A search was made for the pressure at which the volume per atom of Ti2NbMo3N6 (P3m1) equals 9.890 Å³ to within 0.010 Å³, using r2SCAN as implemented in the unnamed code. Calculations are available only at 0, 2.5, 5 and 7.5 GPa, so the search is confined to these settings.

The value obtained at 5 GPa, the starting point, is 9.813 Å³. It is known that pressure lowers the volume per atom. As the result so far was too low, the search continued with 0 GPa, yielding 9.959 Å³.

According to a linear estimate from the last two runs, the target lies near 2.4 GPa. At 2.5 GPa, the nearest setting available, the calculation yields 9.885 Å³. This meets the target: at 2.5 GPa the value is 9.885 Å³, reached after three runs.

The complete series of runs, in the order in which it was carried out, is given in the following table.

| pressure (GPa) | volume per atom (Å³) |
|---|---|
| 5 | 9.813 |
| 0 | 9.959 |
| 2.5 | 9.885 |